Cu2IBr (P3m1): finding the share of Br replaced by F that gives the wanted density

Here we look for a share of Br replaced by F that brings the density of Cu2IBr (P3m1) to 5.808 g/cm³. The tolerance is 0.008 g/cm³. The runs use PBEsol in the unnamed plane-wave code. The calculations can be done at 0, 33.3, 66.7 and 100 %. No other settings are available.

We start at 100 %. The result is 6.130 g/cm³. The first run sat at one end of the settings, and the value was too high. There is nowhere to go but the other way. So the next run uses 33.3 %, which gives 5.783 g/cm³.

One result at 33.3 % and one at 100 % bracket the target. So we go to 66.7 %, in between. It gives 5.804 g/cm³. That is within the tolerance, so the search stops here. For exactly 5.808 g/cm³, we would need about 67.1 %, by interpolation between the runs.